**Density of WS2 (R3m) as a function of pressure**

Search over pressure for WS2 (R3m). Target density: 8.230 g/cm³ ± 0.010 g/cm³. Method LDA, program VASP. Only 0, 0.5, 1 and 1.5 GPa are open for calculation.

The first calculation, at 0 GPa, returns 7.987 g/cm³. As pressure raises the density, a value that is too low calls for a step toward 0.5 GPa. That run gives 8.077 g/cm³. Drawing a line through the last two results gives about 1.35 GPa. At 1.5 GPa the result is 8.227 g/cm³. The target is met within tolerance after three runs. No further runs.

All runs described above are listed below in the order they were made.

```json
[
  {"pressure (GPa)": 0, "density (g/cm³)": 7.987},
  {"pressure (GPa)": 0.5, "density (g/cm³)": 8.077},
  {"pressure (GPa)": 1.5, "density (g/cm³)": 8.227}
]
```